The goal is a mean nearest-neighbour distance of 2.3763 Å, to within 0.0300 Å, among 17 crystals of space group R3m. Candidates are calculated one after another with SevenNet-0+D3(BJ) in SevenNet. For all candidates, the mean atomic mass is known in advance:

| candidate | mean atomic mass (u) |
|---|---|
| AuBiAsCl | 129.1 |
| GaSe | 74.3 |
| MgSnN2 | 42.8 |
| AlGaIn2Sb4 | 101.7 |
| Al2GaIn4P7 | 57.1 |
| Zn5Cd2Te6S | 96.4 |
| MnCdSe2 | 81.3 |
| AlCdAsSe | 73.3 |
| KNbO3 | 36.0 |
| LuTlAsCl | 122.4 |
| ZnTe | 96.5 |
| ScSbTeSe2 | 90.5 |
| Bi2Sb2Te3S3 | 114.0 |
| Ga5As3P2 | 63.5 |
| Mg2Cd3O5 | 46.6 |
| Al2AsP | 40.0 |
| Zn5Hg2Te6S | 109.0 |

In earlier results for crystals of space group R3m, mean atomic masses and mean nearest-neighbour distances mostly rise together: a higher mean atomic mass, a larger mean nearest-neighbour distance. The selection follows this trend.

KNbO3 comes first and gives 2.0925 Å. The result is below the target. We move to a higher mean atomic mass and take AlCdAsSe (73.3 u), which gives 2.4606 Å. A straight line through the last two results puts the target at a mean atomic mass of about 64.8 u. Nearest among the rest is Ga5As3P2 (63.5 u), which gives 2.3953 Å. The crystal fits the target 2.3763 Å. The search is finished.